The aim is to find the pressure that brings the mean nearest-neighbour distance of TiSiO4 (I4_1md) to 1.7957 Å, within 0.0006 Å. Each run is a PBE calculation in VASP 6.6.1. For reference, the available settings are 0, 1.5, 3, 4.5 and 6 GPa, and no others.

A first run is made at 4.5 GPa. The result is 1.7947 Å. The current value is too low. From physics, pressure usually brings the atoms closer together, so the search steps to 3 GPa. This gives 1.7975 Å. The search ends without a match. The target of 1.7957 Å lies between the results for 3 GPa and 4.5 GPa, two neighbouring settings, but neither is within the tolerance. The closest is 4.5 GPa, with 1.7947 Å. A straight line between the two results reaches the target at about 4.0 GPa.